**Matching a target maximum gap near the Fermi level within germanium-doped crystals**

This entry records a search among 10 germanium-doped crystals for a maximum gap near the Fermi level of 0.54 eV, within 0.09 eV. I run PBEsol in the unnamed code for one candidate at a time.

From earlier calculations I already have the distance to the site's neighbours for every candidate, listed below.

```
candidate,crystal structure,defect,mean distance to neighbours (Å)
MnCr2O4,spinel,"Ge-doped, cell of 28 atoms",1.9484
Al5In3N8,Pm,"Ge-doped, cell of 32 atoms",1.9154
Al3GaSb2AsP,Pm,"Ge-doped, cell of 32 atoms",2.4646
Ga3InN4,P6_3mc,"Ge-doped, cell of 32 atoms",1.9148
Ga2S3,Cc,"Ge-doped, cell of 30 atoms",2.3937
TiO2,I4_1/amd,"Ge-doped, cell of 54 atoms",1.9019
Y2Si2O7,P2_1/m,"Ge-doped, cell of 44 atoms",1.7531
Ba2In2O5,Ima2,"Ge-doped, cell of 36 atoms",1.9874
La3Au3Bi4,I-43d,"Ge-doped, cell of 40 atoms",2.6550
LaGaO3,R-3c,"Ge-doped, cell of 30 atoms",1.9923
```

The choice is guided by earlier results for germanium-doped crystals, where a larger distance to the site's neighbours has mostly come with a smaller maximum gap near the Fermi level.

I start with Ge-doped TiO2, which gives 2.20 eV. The result is too high. Next is Ge-doped Ga2S3, whose distance to the site's neighbours is larger at 2.3937 Å, and it gives 0.75 eV. The last two results define a straight line that reaches the target at a distance to the site's neighbours of about 2.4649 Å. Of the candidates not yet calculated, Ge-doped Al3GaSb2AsP (2.4646 Å) is closest, and its result is 0.54 eV. So this is the one, found after three runs.